A worked example: biaxial strain in the (001) plane and the mean nearest-neighbour distance of SrCaHf2O6 (I-42m)

Our question: at what biaxial strain in the (001) plane does the mean nearest-neighbour distance of SrCaHf2O6 (I-42m) reach 2.1600 Å, within 0.0020 Å? We answer it with r2SCAN calculations in the unnamed plane-wave code. The answer must come from the settings we can actually run. Those are -3.6, -2.4, -1.2 and 0 %, and only those.

First try: 0 %. This gives 2.1634 Å. So far the value is too high. Since stretching a crystal usually moves its atoms apart, the search moves to -1.2 %. That run gives 2.1549 Å. No setting reaches the target. The target of 2.1600 Å lies between the results for -1.2 % and 0 %, which are neighbours, but neither is within the tolerance. The closest is 0 %, with 2.1634 Å. A straight line between the two results reaches the target at about -0.5 %.